Using PBEsol in VASP 6.6.1, we vary the thickness of a film with (001) faces for Ti2N (I4_1/amd) until its surface energy comes to 2.145 J/m², within 0.001 J/m². We can run the calculations at 4.4, 6.6, 8.8 and 11 Å, and at no other settings.

Starting at 6.6 Å, we get 2.130 J/m².

We are below the target and cannot yet tell which way to move, so we run at 11 Å. The result is 2.147 J/m².

Since the target falls between the runs at 6.6 Å and 11 Å, the next run is at 8.8 Å, in between. The result is 2.144 J/m².

That is close enough to the target of 2.145 J/m², and the search stops.

All of the runs mentioned so far are collected below in the order they were made.

\begin{tabular}{lr}
\hline
thickness (Å) & surface energy (J/m²) \\
\hline
6.6 & 2.130 \\
11 & 2.147 \\
8.8 & 2.144 \\
\hline
\end{tabular}